The study seeks the biaxial strain in the (001) plane at which Ir (fcc) has a c-axis product of resistivity and mean free path of 3.93 ×10⁻¹⁶ Ω m², within 0.04 ×10⁻¹⁶ Ω m². We run optB88-vdW in SIESTA 5.4.2 to find it. Runs are available at -3, -1.5, +1.5 and +3 % and at no other setting.

At −3 %, the first calculation yields 3.26 ×10⁻¹⁶ Ω m².

Because the first run sits at an extreme setting and falls short of the target, every remaining candidate lies on one side of it. The next run uses +1.5 % and yields 3.91 ×10⁻¹⁶ Ω m².

The value is close enough to the target, so the search concludes after two runs.